Calculations with SevenNet-l3i5+D3(BJ) in SevenNet are used to find the share of Ga replaced by In at which the density of GaAlN2 (P3m1) equals 4.952 g/cm³ to within 0.030 g/cm³. No settings other than 0, 25, 50, 75 and 100 % can be run.

At 50 %, the first calculation yields 5.139 g/cm³. Too high. With one point the trend is unknown, so 75 % is tried next, giving 5.293 g/cm³. By a linear estimate the target lies at about 20 %. The nearest setting, 25 %, is run next and gives 4.947 g/cm³. This agrees with the target within tolerance, which ends the search.